MoN (NiAs type): solving for the biaxial strain in the (0001) plane that yields a given in-plane stress

We want to find the biaxial strain in the (0001) plane at which MoN (NiAs type) has an in-plane stress of -12.4 GPa, give or take 1.0 GPa. The runs use PET-OMAD-S in UPET. Calculations are possible at -2, -1, +1 and +2 %, and at no other settings.

Running at -1 % first, we obtain -6.1 GPa.

We know that more stretching needs more tensile stress. With the current value too high, the workflow steps to -2 % and obtains -13.0 GPa. The result falls within the tolerance, which completes the search.